# Screening crystals that contain lanthanum by effective electron mass

Aim: among 13 crystals that contain lanthanum, find one with an effective electron mass of 0.415 mₑ, within 0.020 mₑ. Candidates are calculated one by one with PBE in VASP. Earlier calculations give the band gap of each candidate, as listed below.

| candidate | band gap (eV) |
|---|---|
| La3BiCl4O4 (I4mm) | 3.969 |
| La2ScAlO6 (P-6m2) | 3.215 |
| LaMg2NbO6 (C2/m) | 2.985 |
| SrLa2SnO6 (R32) | 1.607 |
| LaYTa2O8 (P2) | 3.946 |
| CsLaHf2O6 (Amm2) | 3.376 |
| CsLaTeSe (Pmm2) | 1.799 |
| LaGa3B4O12 (R32) | 4.244 |
| LiLaSn2O6 (I-42m) | 1.902 |
| La2AlBiO6 (R-3) | 1.998 |
| LaYSc2O6 (P-3m1) | 3.229 |
| CsKLaAgCl6 (F-43m) | 3.465 |
| LaAsSe3 (P2_1/m) | 0.635 |

Earlier results for crystals that contain lanthanum show that those with a larger band gap mostly have a larger effective electron mass. This guides the choice here, though the rule is drawn from crystals that contain lanthanum only.

For LaGa3B4O12, the first candidate, the effective electron mass is 0.654 mₑ. Above the target, so the search moves to a smaller band gap. CsKLaAgCl6, with 3.465 eV, gives 0.635 mₑ. Too high. The next candidate should have a smaller band gap, so LaMg2NbO6 (2.985 eV) is tried. It gives 0.718 mₑ. This breaks the rule of thumb, as LaMg2NbO6 lies further from the target. Band gap is not everything, so the search carries on. Since the value is too high, La2AlBiO6 is chosen for its smaller band gap of 1.998 eV. Its result is 0.874 mₑ. The result for La2AlBiO6 moved away from the target, against the rule of thumb. So band gap is not all that counts. The search continues. Since the value is too high, LaAsSe3 is chosen for its smaller band gap of 0.635 eV. Its result is 0.424 mₑ. This is the crystal in question, and the search ends.